Which of the 10 sheets that contain molybdenum reaches a minimum direct gap of 1.05 eV, within 0.06 eV? We answer this by calculating candidates one at a time with vdW-DF-C09 in SIESTA 5.4.2. Earlier calculations already give the mean nearest-neighbour distance for every candidate. These values are collected here.

```
candidate                          form  mean nearest-neighbour distance (Å)
MoSnO5                     single layer                               1.8841
MoO3                       single layer                               1.7784
WMoTe2S2                   single layer                               2.5267
WMoSe4                     single layer                               2.5496
MoTe2                          2 layers                               2.7405
ZnMoO4                     single layer                               1.8481
Mo2Te3Se                   single layer                               2.6465
MoSeS      turned 180°, S over a hollow                               2.4582
MoSe2                          3 layers                               2.5471
WMoO6                          2 layers                               1.7903
```

Within sheets that contain molybdenum, earlier results link a larger mean nearest-neighbour distance to a smaller minimum direct gap in most cases. This relation shapes the choice of candidates.

The search begins with MoO3, with a minimum direct gap of 2.32 eV.

Too high. We therefore moved to a larger mean nearest-neighbour distance and took WMoTe2S2, with 2.5267 Å. It yields 1.50 eV.

Since the value is too high, we picked MoTe2, which has a larger mean nearest-neighbour distance of 2.7405 Å. The result is 1.08 eV.

That matches the target of 1.05 eV within the tolerance, and the search ends after three runs.